This section looks at the mean nearest-neighbour distance of MgTe (wurtzite). We look for the share of Te replaced by S where it equals 2.54 Å, within 0.02 Å. All runs use PBEsol in the unnamed plane-wave code. The runs are limited to 0, 25, 50, 75 and 100 %.

The first result, at 75 %, is 2.49 Å. The result is too low. One run is not enough to show the direction. So we also run at 50 %, which gives 2.54 Å. This result is within the tolerance. The search took two runs in total.